At which pressure does the volume per atom of Co3RuSi8 (Cmmm) reach 12.7 Å³, within 0.1 Å³? Calculations with PBE in VASP 6.6.1 answer this. The available settings are limited to 0, 2.5, 5 and 10 GPa.

A first calculation at 5 GPa yields 13.0 Å³. It is known that pressure lowers the volume per atom. The value so far being too high, 10 GPa was chosen next and gave 12.7 Å³. This lies within the tolerance of the target, so the search ends.